### Crystals that contain scandium: a search by effective electron mass

Among 12 crystals that contain scandium, which one has an effective electron mass of 0.98 mₑ, within 0.07 mₑ? I find out with r2SCAN calculations in VASP 6.6.1, one crystal at a time. All calculations start from structures relaxed with another method, PBE. The table below lists the band gap of each candidate, taken from earlier calculations.

```
candidate	band gap (eV)
Sc3GaO6 (R3)	4.80
KScHf2O6 (Pmm2)	3.33
ScInO3 (R3c)	3.25
SrSc2SnO6 (R3)	3.64
LuYSc2O6 (Pm)	3.53
YScSi2O7 (C2)	5.20
ScGaBN3 (P3m1)	2.50
BaSc2SnO6 (R3)	3.43
Sc2SnPbO6 (R3)	2.73
ScAl3In2N6 (P3m1)	1.08
YSc2InN4 (R3m)	1.16
ScAlInN3 (Imm2)	2.33
```

To pick candidates, I rely on what earlier results show for crystals that contain scandium: those with a larger band gap mostly have a larger effective electron mass. My first calculation is for BaSc2SnO6, which gives 0.56 mₑ. The result is below the target. I therefore choose LuYSc2O6, with a larger band gap of 3.53 eV, and get 0.91 mₑ. It matches the target of 0.98 mₑ within the tolerance, so this is the crystal I was looking for.